Screening crystals that contain aluminium for a wanted shear modulus

This search goes through 11 crystals that contain aluminium to find one with a shear modulus of 167 GPa, within 5 GPa. The shear modulus is calculated for one candidate at a time, using LDA in VASP.

Earlier calculations give the mean nearest-neighbour distance for each candidate:

```json
[
  {"candidate": "AlGa2As3", "structure": "P3m1", "mean nearest-neighbour distance (Å)": 2.43},
  {"candidate": "Al4AsP3", "structure": "Amm2", "mean nearest-neighbour distance (Å)": 2.37},
  {"candidate": "Li5AlTeN2", "structure": "P4/mmm", "mean nearest-neighbour distance (Å)": 2.06},
  {"candidate": "Al5Ni2Cu2Pt", "structure": "P3m1", "mean nearest-neighbour distance (Å)": 2.41},
  {"candidate": "YScAlN3", "structure": "P3m1", "mean nearest-neighbour distance (Å)": 2.19},
  {"candidate": "Sc2AlInN4", "structure": "P2/m", "mean nearest-neighbour distance (Å)": 2.16},
  {"candidate": "Al4AsP3", "structure": "Pmm2", "mean nearest-neighbour distance (Å)": 2.37},
  {"candidate": "Li2AlAg", "structure": "Heusler", "mean nearest-neighbour distance (Å)": 2.63},
  {"candidate": "AlAuO2", "structure": "R-3m", "mean nearest-neighbour distance (Å)": 1.95},
  {"candidate": "Sc2AlN3", "structure": "P-3m1", "mean nearest-neighbour distance (Å)": 2.14},
  {"candidate": "TiAlN2", "structure": "P4/mmm", "mean nearest-neighbour distance (Å)": 2.05}
]
```

To choose among the candidates, we lean on earlier results for crystals that contain aluminium. In those, a larger mean nearest-neighbour distance mostly came with a lower shear modulus.

We start with Li2AlAg, which gives 26 GPa. That is too low. The next candidate, Sc2AlInN4, has a smaller mean nearest-neighbour distance (2.16 Å) and gives 137 GPa. A linear estimate based on the last two results lands at a mean nearest-neighbour distance of about 2.03 Å. The nearest remaining candidate, TiAlN2 (2.05 Å), gives 206 GPa. From the last two results, a straight line suggests a mean nearest-neighbour distance of about 2.11 Å. Among the remaining crystals, Sc2AlN3 with 2.14 Å is closest. It gives 167 GPa. So this crystal matches within the tolerance, and the search stops here.